### Search for a given formation energy among crystals that contain carbon

The search looked for a formation energy of −0.38 eV/atom, within 0.09 eV/atom, among 12 crystals that contain carbon. Each candidate was calculated in turn in UPET at the PET-OMAD-S level.

The mean nearest-neighbour distance of each candidate, known from earlier calculations, was as follows.

| candidate | mean nearest-neighbour distance (Å) |
|---|---|
| Zr3Nb3CN5 (Cm) | 2.189 |
| Si7C (Cm) | 2.136 |
| SiSn8C (Imm2) | 2.600 |
| NbPbC2 (P-3m1) | 2.148 |
| TiTa2Nb2C5 (Cm) | 2.184 |
| ZnSe2C2 (Pc) | 1.820 |
| Si7GeC8 (Pm) | 1.889 |
| TaNbWC3 (I4mm) | 2.177 |
| HfTiCN (Cm) | 2.167 |
| Ta2Nb3C5 (R-3m) | 2.216 |
| TaNb2WC2 (P3m1) | 2.157 |
| Zr2CN (Fd-3m) | 2.302 |

In earlier results for crystals that contain carbon, those with a larger mean nearest-neighbour distance tended to have a lower formation energy. Candidates were chosen with this in mind. The first candidate was Ta2Nb3C5, whose formation energy came out as −0.66 eV/atom. A candidate with a smaller mean nearest-neighbour distance was needed because the result was too low. NbPbC2, with 2.148 Å, gave 0.77 eV/atom. A straight line through the last two results put the target at a mean nearest-neighbour distance of about 2.203 Å. Of the remaining candidates, Zr3Nb3CN5 came nearest, at 2.189 Å, and it gave −1.48 eV/atom. The result was too low, so a crystal with a smaller mean nearest-neighbour distance was taken next: TaNb2WC2, whose mean nearest-neighbour distance is 2.157 Å. It gave −0.46 eV/atom. As this crystal met the target of −0.38 eV/atom, it was taken as the result of the search.